Which of the 11 crystals that contain magnesium reaches an effective electron mass of 0.19 mₑ, within 0.01 mₑ? To answer this, PBE calculations in VASP 6.6.1 are run for one candidate at a time. From earlier calculations, the band gaps of the candidates are as follows.

```json
[
  {"candidate": "MgZn3S4", "structure": "Pmm2", "band gap (eV)": 2.3},
  {"candidate": "Mg2SiSnO6", "structure": "R3", "band gap (eV)": 3.4},
  {"candidate": "MgZn2Hg2S5", "structure": "Imm2", "band gap (eV)": 1.0},
  {"candidate": "Mg3Zn3Cd2O8", "structure": "P3m1", "band gap (eV)": 0.7},
  {"candidate": "MgHfTa2O8", "structure": "P2", "band gap (eV)": 3.9},
  {"candidate": "Mg4Te3S", "structure": "P-4m2", "band gap (eV)": 2.1},
  {"candidate": "Mg4Zn3O7", "structure": "Imm2", "band gap (eV)": 2.1},
  {"candidate": "MgZn4Se4S", "structure": "R3m", "band gap (eV)": 1.4},
  {"candidate": "MgZn3Si4N8", "structure": "P1", "band gap (eV)": 3.3},
  {"candidate": "KMgZn3AsO3", "structure": "Amm2", "band gap (eV)": 0.4},
  {"candidate": "Li2MgTa2O7", "structure": "I4/mmm", "band gap (eV)": 2.2}
]
```

For crystals that contain magnesium, earlier results point to a link: a larger band gap usually comes with a larger effective electron mass. The search uses this as a guide. The first candidate is Mg2SiSnO6, with an effective electron mass of 0.37 mₑ. This is too high, so a crystal with a smaller band gap is next: MgZn3Si4N8, with 3.3 eV. It gives 0.33 mₑ. Too high. Next comes MgZn3S4, whose band gap is smaller, at 2.3 eV, and its result is 0.19 mₑ. Here the search stops, since this crystal meets the target within the tolerance.